Finding the strain along [001] under uniaxial stress that gives Ba2HfTiO6 (P4/mmm) a chosen minimum direct gap

We want the strain along [001] under uniaxial stress at which Ba2HfTiO6 (P4/mmm) has a minimum direct gap of 3.911 eV, within 0.004 eV. To find it, runs are made with GLLB-SC in GPAW. The geometries were not relaxed with the method used here but beforehand with PBEsol. Runs are possible at -1.5, -0.75, 0, +0.75 and +1.5 % and at no other settings.

The search starts at 0 %. The result there is 3.936 eV. This is above the target. With only one result, the direction is not yet known, so a second run at -0.75 % is needed. It yields 3.952 eV. From the last two runs, a linear estimate places the target near +1.17 %. The run at +1.5 %, the nearest available, yields 3.883 eV. The last two points, joined by a straight line, reach the target at about +0.59 %. The closest available setting, +0.75 %, gives 3.910 eV. The result falls within the tolerance, so no further runs are needed. In all, four runs were made.